The target is a mean nearest-neighbour distance of 2.59 Å, with a tolerance of 0.01 Å. We compute candidates from 9 crystals of space group P-3m1 one after the other, using rev-vdW-DF2 in VASP. The following table gives the known mean atomic mass of each candidate:

| candidate | mean atomic mass (u) |
|---|---|
| Pt2Bi2Te5 | 161 |
| Al2Ge2Se5 | 66 |
| TiSnSe4 | 80 |
| Mg2In2Te2S3 | 70 |
| HfSeS | 97 |
| SnBi4Te7 | 154 |
| ReTeS | 115 |
| HfTiSe4 | 90 |
| GeSiC2 | 31 |

Earlier results for crystals of space group P-3m1 show that those with a higher mean atomic mass mostly have a larger mean nearest-neighbour distance. This guides the choice of the next candidate. We start with SnBi4Te7. The calculation gives 3.12 Å. Too high. Next comes HfTiSe4, with a lower mean atomic mass of 90 u. We obtain 2.62 Å. From a linear estimate through the last two points, the target lies at a mean atomic mass of about 86 u. TiSnSe4, at 80 u, comes closest and returns 2.65 Å. With TiSnSe4 we move away from the target despite its mean atomic mass. We keep searching. Since the result is too high, we go to a lower mean atomic mass: Mg2In2Te2S3, at 70 u, gives 2.58 Å. The value meets the target of 2.59 Å within the tolerance, so this crystal is the one we want.